# Searching crystals of three elements for a chosen mean nearest-neighbour distance

Here the goal is a mean nearest-neighbour distance of 2.5138 Å, to within 0.0300 Å, and the candidates are 15 crystals of three elements. Using r2SCAN in VASP 6.6.1, we calculate them one at a time.

Here is the known mean atomic mass for each candidate:

\begin{tabular}{lr}
\hline
candidate & mean atomic mass (u) \\
\hline
Rb2TeBr6 (Fm-3m) & 86 \\
AlIn3N4 (Pm-3m) & 53 \\
InW6Sn (Pm-3) & 167 \\
ScNi2Si2 (I4/mmm) & 44 \\
ScTaO4 (P-4m2) & 48 \\
TlCu7O4 (C2/m) & 59 \\
Hf3TiN4 (P2\_1/m) & 80 \\
Zr3HfC4 (Cmmm) & 63 \\
Sc2GaN3 (P6\_3/mmc) & 34 \\
NaCuAs (P6\_3/mmc) & 54 \\
Cd3SeS2 (Cm) & 80 \\
Ga5Sb2As3 (R3m) & 82 \\
RbBrO3 (R3m) & 43 \\
FeCo2Si (Heusler) & 50 \\
ZrTa2C3 (Immm) & 82 \\
\hline
\end{tabular}

For crystals of three elements, earlier results show that mean atomic mass and mean nearest-neighbour distance tend to rise together: a higher mean atomic mass mostly means a larger mean nearest-neighbour distance. We use this to pick the next candidate. AlIn3N4 goes first, and its mean nearest-neighbour distance comes out at 2.2739 Å. The value lies below the target. A crystal with a higher mean atomic mass should help, so Hf3TiN4 (80 u) is next, giving 2.1903 Å. With Hf3TiN4, the value moved away from the target rather than toward it. The mean atomic mass is a guide, not the whole answer, so we carry on. Since the value falls short, we look for a higher mean atomic mass and choose Rb2TeBr6, with 86 u. Its result is 2.9645 Å. The result is above the target, so we turn to a crystal with a lower mean atomic mass, namely Ga5Sb2As3 (82 u), which gives 2.5024 Å. This crystal fits the target of 2.5138 Å, and the search ends here.